# The mean nearest-neighbour distance across crystals that contain arsenic and the search for a target value

The task is to find, among 12 crystals that contain arsenic, a crystal whose mean nearest-neighbour distance is 2.9408 Å, within 0.0300 Å. Each candidate is calculated in turn with PBE as implemented in VASP. The mean atomic mass of each candidate is already known and is listed below.

```
candidate	mean atomic mass (u)
SrHfAs6 (Cm)	89
BaYAs (I4/mmm)	100
In4BAs2N3 (R3m)	66
Ga3B2SbAs4 (R3m)	65
In2B2SbAsN2 (R3m)	59
In2BSb2As (P3m1)	93
BaHfBiAs (R3m)	150
CoAuAs2S2 (P2_1)	78
AlGa2AsPN (C222_1)	48
AlAs (zinc blende)	51
In3B2Sb3As2 (R3m)	88
AlGa5Sb3As3 (P3m1)	80
```

Earlier results for crystals that contain arsenic show a tendency for the mean nearest-neighbour distance to be larger when the mean atomic mass is higher. This is used to guide the selection. For Ga3B2SbAs4, the first candidate, the mean nearest-neighbour distance comes out as 2.2898 Å. The result lies below the target. Moving to a higher mean atomic mass, we calculate BaYAs (mean atomic mass 100 u) and find 2.9567 Å. The search thus ends with this crystal, which meets the target within the tolerance.